## Adjusting biaxial strain in the (0001) plane to bring RhMo (R-3m) to a target Fermi velocity

Target for RhMo (R-3m): a Fermi velocity of 6.09 ×10⁵ m/s, within 0.01 ×10⁵ m/s. I vary the biaxial strain in the (0001) plane and calculate each setting with r2SCAN in GPAW. Before these calculations I had relaxed all crystal structures with PBEsol. I can only run the calculations at -1, 0, +1 and +2 %.

Run 1, at 0 %, gives 6.29 ×10⁵ m/s.
That is too high, and one run does not tell me which way to move, so I try +1 % next. It gives 6.21 ×10⁵ m/s.
A straight line through the last two runs reaches the target at about +2.5 %. The nearest available setting is +2 %, which gives 6.09 ×10⁵ m/s.
This is close enough to 6.09 ×10⁵ m/s, and the search ends.

Table of all runs so far, in the order made:

| strain (%) | mean Fermi velocity (×10⁵ m/s) |
|---|---|
| 0 | 6.29 |
| 1 | 6.21 |
| 2 | 6.09 |